Searching crystals of space group P4/mmm for a wanted entropy at 298 K

We want to find which of 11 crystals of space group P4/mmm has an entropy at 298 K of 26.66 J/(K·mol of atoms), within 1.00 J/(K·mol of atoms). We calculate the entropy at 298 K for one candidate at a time with LDA in VASP 6.6.1.

From earlier calculations, I already know the mean nearest-neighbour distance of every candidate:

| candidate | mean nearest-neighbour distance (Å) |
|---|---|
| Ba2SeS | 3.19 |
| Mg4SiGe | 2.72 |
| K2HCl | 2.96 |
| ScAlN2 | 2.13 |
| TiAlN2 | 2.05 |
| CaLa | 3.56 |
| AuPd | 2.79 |
| MnFe | 2.40 |
| K4SeS | 3.16 |
| NiIrSi4 | 2.36 |
| SrCaTe2 | 3.20 |

To choose the next candidate, I rely on earlier results for crystals of space group P4/mmm: those with a larger mean nearest-neighbour distance mostly have a higher entropy at 298 K.

Our first calculation treats AuPd and gives an entropy at 298 K of 39.27 J/(K·mol of atoms). With the result above the target, we turn to a smaller mean nearest-neighbour distance. The candidate NiIrSi4 has a mean nearest-neighbour distance of 2.36 Å and gives 23.20 J/(K·mol of atoms). Drawing a straight line through the last two points, we find the target at a mean nearest-neighbour distance of roughly 2.45 Å. We choose MnFe, whose mean nearest-neighbour distance of 2.40 Å lies closest, and obtain 27.29 J/(K·mol of atoms). That is close enough to 26.66 J/(K·mol of atoms), and the search ends with this crystal.